## Screening crystals of three elements by effective hole mass

Which of 13 crystals of three elements has an effective hole mass of 0.41 mₑ, within 0.08 mₑ? Candidates are calculated one at a time, using r2SCAN in GPAW 26.7.0. Earlier calculations give the band gap of each candidate:

```
candidate  structure  band gap (eV)
WPbO4          P2_13            4.8
BiSeI           Pnma            1.9
MgGeP2         I-42d            1.7
MgZn3O4        I-42m            1.8
Ca2ZnP2       I4/mmm            0.6
YAl3N4          P3m1            2.9
K5Br2Cl3        C2/m            5.3
CaSnN2          R-3m            0.6
Al3Sb2As       I-4m2            1.4
ZrTi3O8         Immm            2.4
LiScSe2     I4_1/amd            1.3
Cd4Te3Se        P3m1            0.8
CdPbS2         P-4m2            1.4
```

Earlier results cover crystals of three elements. In these, the effective hole mass is mostly larger where the band gap is larger. The search uses this as a guide.

First up: BiSeI, with a calculated effective hole mass of 0.98 mₑ. The result exceeds the target. So the search moves to a smaller band gap, picking LiScSe2 (1.3 eV). The result is 0.40 mₑ. This crystal fits the requirement. No further candidates are needed.